Which of the crystals of space group Fmm2 has the wanted maximum atomic spin moment?

Among 10 crystals of space group Fmm2, the one with a maximum atomic spin moment of 6.9 μB is to be found, to within 0.2 μB. The candidates are calculated one at a time in the unnamed code with PBEsol.

Earlier calculations have provided the volume per atom of all candidates. They are collected in the following table.

```
candidate,volume per atom (Å³)
GaFe2AgTe4,27.62
Fe2CoNiB2,8.54
La3Eu3Ga2O10,14.06
LuVCd,20.35
La3Gd3Ga2O10,14.56
MnFe2NiB2,8.69
MnFeCo2B2,8.50
FeCu2SnS4,18.98
Fe4Co6NiPt,11.15
LuVIn,20.60
```

The choice of candidates can be guided by earlier results for crystals of space group Fmm2. In those, the maximum atomic spin moment was mostly larger when the volume per atom was larger.

A value of 6.5 μB is obtained for La3Eu3Ga2O10, the first candidate. A larger volume per atom should bring the value up, so La3Gd3Ga2O10 is chosen, with 14.56 Å³. Its result is 6.8 μB. The crystal that was sought has thus been found.